## Locating a chosen ionisation energy among single layers

Among 15 single layers, we look for one whose ionisation energy comes to 8.30 eV, allowing 0.10 eV. The ionisation energy is obtained with r2SCAN+D3(BJ) in GPAW, candidate by candidate. Before these calculations, all structures were relaxed with PBEsol.

The table that follows lists the band gap of each candidate, taken from earlier calculations.

```
candidate  band gap (eV)
AgCl               2.331
Sb2Se3             0.790
Mg3Br4Cl2          6.155
SnO                2.858
MgBr2              5.832
AgBr               2.264
AgI                2.546
MgCdCl4            5.084
MgCl2              7.106
CaCl2              6.434
GaInSeS            1.873
Mg3Br5Cl           5.900
Sb2Te3             0.937
PbO                2.750
Mg3BrCl5           6.674
```

Previous results for single layers indicate that a larger band gap mostly comes with a higher ionisation energy. Candidates are chosen with this in mind.

The search starts with GaInSeS. Its ionisation energy is 6.14 eV. Below the target as it is, this result calls for a crystal with a larger band gap. The choice falls on MgBr2, with 5.832 eV, which gives 7.72 eV. With the last value too low, Mg3BrCl5 is taken next, as its band gap (6.674 eV) is larger. The calculation yields 8.26 eV. With this result inside the tolerance, the search among the crystals stops here.